## Picking a crystal by its band gap among crystals that contain scandium

Target: a band gap of 0.90 eV, with a tolerance of 0.04 eV, from a pool of 9 crystals that contain scandium. We calculate candidates one by one with revPBE in FLEUR. Structure relaxation was done first, with PBE, and the values here build on those structures.

The mean atomic mass of each candidate is already known and listed here.

\begin{tabular}{lrr}
\hline
candidate & structure & mean atomic mass (u) \\
\hline
ScSn2 & I4\_1/amd & 94.1 \\
ScInO3 & I4/mcm & 41.6 \\
MgScAg2 & Heusler & 71.3 \\
ScNbTe2 & P-3m1 & 98.3 \\
ScInAg2 & Heusler & 93.9 \\
ScInN2 & Amm2 & 46.9 \\
ScInCu2O4 & P-3m1 & 43.9 \\
Sc2GaN3 & Immm & 33.6 \\
ScAlN2 & I4\_1/amd & 25.0 \\
\hline
\end{tabular}

We can use what is known for crystals that contain scandium. In earlier results, those with a higher mean atomic mass mostly had a smaller band gap, so that is how we pick. For ScNbTe2, the first candidate, the band gap is 0.00 eV. Since that is too low, we choose ScInN2, with a lower mean atomic mass of 46.9 u, and obtain 0.90 eV. That is close enough to 0.90 eV. This crystal is the answer, and the search took two runs.